## Searching crystals of space group P-3m1 for a crystal with a chosen formation energy

Among 12 crystals of space group P-3m1, the search looks for one whose formation energy comes to -2.31 eV/atom, give or take 0.10 eV/atom, calculating candidates one by one with PBE in VASP 6.6.1.

What earlier calculations tell us about the mean nearest-neighbour distance of the candidates is summarised in this table.

```
candidate    mean nearest-neighbour distance (Å)
Na5LiF6                                   2.2899
Ag3I2Br                                   3.0129
Ba3Nb2PbO9                                2.1873
Al3RhIr2                                  2.6032
Co2NiSi3                                  2.3996
Ba3SrMn4O12                               2.1101
GeSn2                                     2.7023
Sn3SeS2                                   2.9465
ScGaInN3                                  2.2350
HfZnCu2O4                                 1.9028
Sc3C2I                                    2.4391
FeNi2Pt                                   2.5223
```

For crystals of space group P-3m1, previous calculations show that those with a larger mean nearest-neighbour distance usually also have a higher formation energy, and the search makes use of this trend. To start with, Sc3C2I is calculated and gives -0.74 eV/atom. Since the value is above the target, the search moves to a crystal with a smaller mean nearest-neighbour distance, namely Ba3SrMn4O12 (2.1101 Å), which gives -2.26 eV/atom. That is within the tolerance, so this crystal is the one the search was looking for, found after two runs.